Progress report: biaxial strain in the (001) plane and the volume per atom of TiPtGe (half-Heusler)

I am looking for the biaxial strain in the (001) plane at which the volume per atom of TiPtGe (half-Heusler) comes to 17.876 Å³ (within 0.020 Å³), using PBE in CP2K. My runs are restricted to -0.8, 0, +0.8 and +1.6 %.

My first calculation was at +1.6 %. The result is 18.207 Å³. The value so far was too high. Since stretching a crystal usually gives it more volume, I moved to +0.8 %, on the side this points to, and obtained 18.089 Å³.

A straight line through the last two runs reaches the target at about −0.64 %. The nearest available setting is −0.8 %, which gives 17.865 Å³. Since this is within the tolerance, no further runs were needed.

Below is the full list of my runs up to this point, given in the order I ran them.

```json
[
  {"strain (%)": 1.6, "volume per atom (Å³)": 18.207},
  {"strain (%)": 0.8, "volume per atom (Å³)": 18.089},
  {"strain (%)": -0.8, "volume per atom (Å³)": 17.865}
]
```